At which biaxial strain in the (0001) plane does the volume per atom of Na2TaNbO6 (R3) come to 12.04 Å³, within 0.02 Å³? We run r2SCAN calculations in VASP 6.6.1 to find out. At present the workflow accepts just the settings -1, 0, +1 and +2 %.

The first result is 12.19 Å³, at +2 %. The current value is too high, and stretching a crystal usually gives it more volume. The next run therefore uses +1 % and returns 12.03 Å³. The result matches 12.04 Å³ within the tolerance, and the search stops after two runs.